Target: a density of 4.75 g/cm³ for CrReS6 (P4/m), to within 0.03 g/cm³, by varying the pressure. Calculations were done with PBE in CP2K. We can carry out calculations at 0, 5, 10 and 20 GPa, and at no other settings.

A first calculation at 0 GPa yields 4.57 g/cm³. At this stage the value is too low. Given that pressure raises the density, the next setting is 10 GPa, at 4.93 g/cm³.

A straight line through the last two runs reaches the target at about 5.0 GPa. The nearest available setting is 5 GPa, which gives 4.76 g/cm³. That meets the tolerance, and the search finishes after three runs.

The table below summarises each run in turn, in the order carried out.

<table>
<tr><th>pressure (GPa)</th><th>density (g/cm³)</th></tr>
<tr><td>0</td><td>4.57</td></tr>
<tr><td>10</td><td>4.93</td></tr>
<tr><td>5</td><td>4.76</td></tr>
</table>